The question here is what biaxial strain in the (010) plane brings the mean nearest-neighbour distance of ScAlIn2O6 (Cm) to 1.9503 Å, within 0.0020 Å. Runs with LDA in the unnamed code are used to find it. The settings covered by the runs are -2, -1, 0, +1 and +2 %. No other settings can be checked with this data.

At 0 %, the first calculation gives 1.9622 Å. We know that stretching a crystal usually moves its atoms apart. With the value so far too high, the next run is placed at -2 %. It gives 1.9419 Å. Drawing a straight line through the last two results puts the target near -1.2 %. The closest setting that can be used is -1 %, and it gives 1.9517 Å. This meets the target of 1.9503 Å within the tolerance. The search took three runs in total.